Using the unnamed code with r2SCAN, we calculate the formation energy of 16 crystals of four elements one at a time until one comes within 0.10 eV/atom of -0.48 eV/atom.

We already know the mean atomic mass of each candidate, collected in the table below.

| candidate | structure | mean atomic mass (u) |
|---|---|---|
| Al2In4Sb5P | P3m1 | 96.08 |
| Li3InCo2O6 | C2/m | 29.12 |
| ScTaPb2O6 | Pmm2 | 73.63 |
| Zn3TeSeS | Imm2 | 72.46 |
| ScInGe2O7 | C2 | 37.91 |
| KTi2PC | P4mm | 35.56 |
| Al2Ga2InN5 | Imm2 | 37.83 |
| MgCd5Te4Se2 | P3m1 | 104.56 |
| InAgAuPd | P3m1 | 131.52 |
| Zn4Hg2Te3Se3 | P3m1 | 106.87 |
| Lu2NiSiS6 | P4/mmm | 62.91 |
| SrSc2TiO6 | R32 | 32.14 |
| Nb2V2SiGe | P4mm | 64.74 |
| AlGa3In2P6 | Cm | 54.30 |
| HfNb2CN2 | I4/mmm | 67.39 |
| BaSr3CaO5 | Cm | 52.03 |

Earlier work on crystals of four elements suggests a helpful rule for them: where the mean atomic mass is higher, the formation energy is mostly higher as well. This guides the choice.

1. The first candidate is BaSr3CaO5, with a formation energy of -2.94 eV/atom.
2. That is too low, so we turn to a crystal with a higher mean atomic mass: InAgAuPd, whose mean atomic mass is 131.52 u. It gives -0.16 eV/atom.
3. Too high, so a lower mean atomic mass is called for. The next choice is MgCd5Te4Se2, at 104.56 u, and it yields -0.70 eV/atom.
4. From a linear estimate based on the last two results, the target lies at a mean atomic mass of about 115.54 u. Among those left, Zn4Hg2Te3Se3 is nearest (106.87 u) and gives -0.50 eV/atom.

This is the crystal we were looking for, so the search stops here.